The task is to pick out, from 12 crystals that contain lutetium, a crystal whose band gap is 3.40 eV within 0.20 eV. Candidates are run one after another with LDA in GPAW 26.7.0. Structures were relaxed beforehand with r2SCAN.

Candidates with their known mean atomic mass:

```
candidate,structure,mean atomic mass (u)
LuYSi2O7,C2,39.28
Lu2Si2O7,Fd-3m,47.10
Lu3NbO7,Cmmm,66.35
Lu2AlGaO6,Cm,54.26
LuScAlInO6,R3,45.77
LuGa2Ni2,I4/mmm,86.36
LaLuTaNbO8,P2,59.64
LuS,rock salt,103.52
Lu2Si2O7,C2/m,47.10
Lu2S3,R-3c,89.22
LuYScAlO6,R3,43.18
CsLuTi2O6,Amm2,49.96
```

Guide for the search: among crystals that contain lutetium, the mean atomic mass and the band gap have mostly moved in opposite directions in earlier results, a higher mean atomic mass going with a smaller band gap.

1. Began with Lu2S3 and got 2.27 eV.
2. Too low, so next a crystal with a lower mean atomic mass: Lu3NbO7 (mean atomic mass 66.35 u), which gives 2.51 eV.
3. Result below target. Next candidate Lu2AlGaO6, whose mean atomic mass of 54.26 u is lower. It gives 3.12 eV.
4. A straight line through the last two results puts the target at a mean atomic mass of about 48.71 u. Nearest of those left is CsLuTi2O6, at 49.96 u, and it gives 2.41 eV.
5. The result for CsLuTi2O6 runs counter to the rule and away from the target, which shows the mean atomic mass is not all that matters. The search goes on. Since the last result is too low, tried LuYScAlO6 (a lower mean atomic mass, 43.18 u) and got 4.27 eV.
6. The last two results, joined by a straight line, meet the target at a mean atomic mass of about 46.35 u. Of the remaining crystals, LuScAlInO6 (45.77 u) is closest. It gives 3.49 eV.

This crystal meets the target of 3.40 eV. Search ended after six runs.